**Screening of films with (110) faces for a target ionisation energy**

It is to be found which of 8 films with (110) faces reaches an ionisation energy of 5.70 eV to within 0.04 eV. For this, rev-vdW-DF2 calculations in CP2K are run on one candidate at a time. Before the values were calculated, the structures were relaxed with PBE.

The following table lists the band gap of the candidates, taken from earlier calculations.

```
candidate       crystal structure             film  band gap (eV)
AgGaS2(110)                 I-42d            8.2 Å          1.525
ReMoTe2S2(110)               Imm2           10.2 Å          0.196
GaSb(110)             zinc blende            8.8 Å          0.454
TiPtSi(110)          half-Heusler           10.4 Å          0.147
TaAgS3(110)                  Cmcm            9.9 Å          0.237
GaCuSe2(110)                I-42d            4.0 Å          1.757
SiSnC2(110)                 I-42d           10.1 Å          0.494
Si2Sn(110)                   Imma  3.9 Å, H-capped          3.055
```

Among films with (110) faces, a larger band gap has mostly been found together with a higher ionisation energy in earlier results. The choice of the next candidate is guided by this.

A first calculation was made for GaCuSe2(110), giving 5.58 eV.

The value is too low. The search moves to a larger band gap. For Si2Sn(110), with 3.055 eV, the result is 5.72 eV.

This is the crystal that was looked for, and no further candidates are examined. In total, two runs were required.